We seek the pressure that brings the minimum direct gap of MgSnO2 (P4mm) to 1.558 eV, within 0.020 eV, using PBE+D3(BJ) calculations in Quantum ESPRESSO 7.5. The admissible settings are 0, 2, 4 and 6 GPa, and no others.

First result, at 2 GPa, is 1.781 eV.

Above the target, with no direction known from a single run. Run 2, at 6 GPa: 1.548 eV. That meets the target of 1.558 eV within the tolerance, so no further run is needed.